This section concerns the biaxial strain in the (0001) plane needed for the density of Si3N4 (P31c) to reach 3.19 g/cm³, within a tolerance of 0.01 g/cm³. I ran MACE-MPA-0 calculations in MACE 0.3.16 at successive settings. Calculations can be carried out only at the following settings: -2.25, -1.5, -0.75 and 0 %.

My first run used 0 % and gave a value of 3.13 g/cm³.

The value obtained so far was too low. Since stretching a crystal usually lowers its density, I chose -0.75 % as the next setting, which gave 3.16 g/cm³.

A linear estimate from the last two runs places the target near -1.50 %. I therefore ran at -1.5 %, the closest setting available, and obtained 3.19 g/cm³.

With this value inside the tolerance, I stopped the search after three runs in total.